The aim of this part is to find the pressure at which the lattice parameter a of MgSiO3 (Cmcm) reaches 2.6746 Å, to within 0.0007 Å, using r2SCAN calculations in VASP. Only the settings 0, 1.5, 3 and 4.5 GPa were available for the runs.

The search begins at 0 GPa, where the result is 2.6843 Å. Physics gives a clear hint here: pressure usually shortens the lattice parameters. With the value too high, the next setting to try was 1.5 GPa, and it produced 2.6793 Å.

A linear estimate from the last two runs puts the target near 2.9 GPa, so I chose the nearest available setting, 3 GPa, where the result is 2.6743 Å. Since this result lies within the tolerance, the search was complete after three runs.